To find a crystal with a volume per atom of 11.97 Å³, within 0.80 Å³, among 9 crystals of three elements, we calculate the volume per atom of the candidates one by one, with PBEsol+SOC in the unnamed plane-wave code.

The mean atomic mass is already known for each candidate, as listed below.

```
candidate              mean atomic mass (u)
AlAuTe2 (I-42d)                         120
GaInAs2 (P-4m2)                          84
Cd2SeS (P4/mmm)                          84
CsMgBi (P4/nmm)                         122
Zr3CN2 (P-3m1)                           52
AgH2N (I-4)                              31
LiMgBi (half-Heusler)                    80
CdPbSe2 (P4/mmm)                        119
KMgBi (P4/nmm)                           91
```

We are guided by earlier results for crystals of three elements, in which those with a higher mean atomic mass mostly show a larger volume per atom. First we calculate LiMgBi and obtain 22.92 Å³. The result exceeds the target. Next comes AgH2N, with a lower mean atomic mass of 31 u, and it gives 11.02 Å³. That is too low, so we turn to a crystal with a higher mean atomic mass: Zr3CN2, whose mean atomic mass is 52 u. It gives 12.12 Å³. That matches the target of 11.97 Å³, so this crystal is the one sought.